To identify which of 10 crystals that contain hafnium has a formation energy of −2.06 eV/atom within 0.09 eV/atom, we calculate the candidates one at a time with PBEsol in VASP 6.6.1.

The following table gives the mean nearest-neighbour distance of each candidate as obtained in earlier calculations.

```
candidate   structure  mean nearest-neighbour distance (Å)
HfSiO4           C2/c                                 1.73
Hf2VCo         P4/mmm                                 2.72
ZrHf3C4         Pm-3m                                 2.31
HfW2GeO8       P4/mmm                                 2.10
Zr3Hf5C2N6         Pm                                 2.25
HfSi2N4        P2_1/m                                 1.78
HfCdSi2O7          C2                                 1.72
HfTiSiGe         Pmmm                                 2.63
MgHfHg2Se4      P-3m1                                 2.59
Hf2TiVN4       I4/mmm                                 2.17
```

We rely on earlier results for crystals that contain hafnium, in which a larger mean nearest-neighbour distance mostly accompanies a higher formation energy, to select among the candidates. For Hf2VCo, the first candidate, we obtain a formation energy of −0.15 eV/atom. This is too high, so we turn to a crystal with a smaller mean nearest-neighbour distance: HfW2GeO8, with 2.10 Å, gives −2.09 eV/atom. With this result, the search finds the crystal that matches the target of −2.06 eV/atom.